Task: find the biaxial strain in the (001) plane that gave BeSO4 (I-4) a volume per atom of 11.51 Å³, to within 0.03 Å³. The calculations were done with PBEsol in VASP 6.6.1. Only -2, -1, 0, +1 and +2 % were open to calculation, so the answer had to be chosen from among these values.

The search started with a run at 0 %, which gave 11.86 Å³. The result so far was too high. Since stretching a crystal usually gives it more volume, the next run used −1 %, which gave 11.69 Å³. A straight line through the last two runs reached the target at about −2.1 %. The nearest available setting was −2 %, which gave 11.52 Å³. The value was within the tolerance of the target, which ended the search.

All runs from this exercise are collected in the following table in the order in which they were made.

| strain (%) | volume per atom (Å³) |
|---|---|
| 0 | 11.86 |
| −1 | 11.69 |
| −2 | 11.52 |